Search among 9 crystals of three elements for a band gap of 1.63 eV within 0.30 eV, calculating one candidate at a time with HSE06@PBE in GPAW 26.7.0. The input structures are PBEsol relaxed structures.

Mean atomic mass is known for all candidates and listed here:

| candidate | mean atomic mass (u) |
|---|---|
| AgNbO3 (R3c) | 49.75 |
| RbMgF3 (cubic perovskite) | 33.35 |
| Cd2As3P (C2) | 80.09 |
| Rb2TeSe4 (C2/m) | 87.77 |
| Na4H3F (Pm-3m) | 14.25 |
| ZrHf3O8 (Pmmm) | 62.89 |
| LiNbF6 (R-3) | 26.73 |
| Ca2PBr (R-3m) | 47.76 |
| LaGaO3 (cubic perovskite) | 51.33 |

In earlier results for crystals of three elements, the band gap is mostly smaller when the mean atomic mass is higher. This is used to pick candidates.

First candidate: RbMgF3, band gap 9.59 eV. To bring the result down, Rb2TeSe4 was tried, having a higher mean atomic mass of 87.77 u. It gives 1.46 eV. It is within tolerance, so this is the crystal sought.